Sought among 14 films that contain selenium: an ionisation energy of 5.737 eV, within 0.060 eV. Candidates are calculated one at a time with AM05 in SIESTA. The structures used had been relaxed with PBEsol.

Each candidate's band gap is already known from earlier calculations:

| candidate | crystal structure | film | band gap (eV) |
|---|---|---|---|
| YInTeSe(11-20) | R3m | 4.2 Å | 1.8 |
| Ba2Mn2Se2OF2(100) | I4/mmm | 4.2 Å | 0.5 |
| SnPb2TeSe2(010) | Imm2 | 6.2 Å | 1.0 |
| BiSeCl(001) | Pnma | 11.2 Å | 1.7 |
| Zn2CdSeS2(100) | Imm2 | 5.9 Å | 2.2 |
| ZrGeSeO3(001) | – | 10 Å, Se at the surface | 0.3 |
| SnSe(110) | – | 8 Å, Se at the surface | 0.7 |
| Ge2SnSe3(11-20) | P3m1 | 4.0 Å | 1.1 |
| ZnCdSe2(11-20) | R3m | 8.3 Å | 1.9 |
| Sn2SeS(110) | – | 8 Å, S at the surface | 0.7 |
| Cd3Te2Se(100) | I-4m2 | 9.0 Å | 1.5 |
| Cd2Hg2Te3Se(11-20) | P3m1 | 6.8 Å | 1.6 |
| Pb3Te2Se(110) | I4/mmm | 6.3 Å | 1.0 |
| Zn5Te2Se2S(11-20) | R3m | 8.1 Å | 2.2 |

In earlier results for films that contain selenium, band gaps and ionisation energies mostly rise together: a larger band gap usually means a higher ionisation energy. This guides the choice.

Pb3Te2Se(110) first. Its ionisation energy comes out as 4.386 eV.

Since the target is undershot, the next candidate is Zn2CdSeS2(100), whose band gap is larger at 2.2 eV, and it returns 5.759 eV.

Match found after two runs: this crystal meets 5.737 eV within tolerance.